The question is at which pressure the volume per atom of AlHgO2 (R-3m) reaches 10.994 Å³, within 0.030 Å³. I answered it with PBEsol calculations in VASP 6.6.1. Settings other than 0, 2, 4 and 8 GPa cannot be run.

Run one, at 0 GPa: 11.573 Å³.

The value so far is too high. Since pressure lowers the volume per atom, the next run was 2 GPa, which gave 11.404 Å³.

The linear estimate from the last two runs is about 6.9 GPa. The closest setting available is 8 GPa, giving 10.982 Å³.

This lies within the tolerance of the target, which ends the search.

For reference, the full list of runs, oldest first:

```
pressure (GPa)  volume per atom (Å³)
0                             11.573
2                             11.404
8                             10.982
```